### Searching crystals that contain barium for a target bulk modulus

The aim is to find, among 8 crystals that contain barium, one whose bulk modulus comes to 148 GPa, within 5 GPa. I ran RPBE in SIESTA for one candidate at a time.

Each candidate's formation energy is known from earlier calculations and is given in the following table.

\begin{tabular}{lr}
\hline
candidate & formation energy (eV/atom) \\
\hline
Ba2NbAlO6 (Fm-3m) & -2.87 \\
BaSrHfTiO6 (F-43m) & -3.19 \\
BaAuBi (P6\_3/mmc) & -0.83 \\
BaAgBi (P6\_3/mmc) & -0.72 \\
Ba2AgAuBi2 (P-6m2) & -0.77 \\
Ba2AgAuBi2 (P-3m1) & -0.77 \\
Ba2Hf2S3O3 (Fmmm) & -2.58 \\
Ba2SnPbO6 (Fm-3m) & -1.76 \\
\hline
\end{tabular}

Earlier results show that, among crystals that contain barium, a higher formation energy mostly goes with a lower bulk modulus. This guided which candidate I tried next.

First I calculated Ba2AgAuBi2 (P-3m1) and got 34 GPa.

Since the result was too low, the next candidate needed a lower formation energy. I chose BaSrHfTiO6, with -3.19 eV/atom, and got 150 GPa.

This crystal is the one I was looking for, so the search ends here.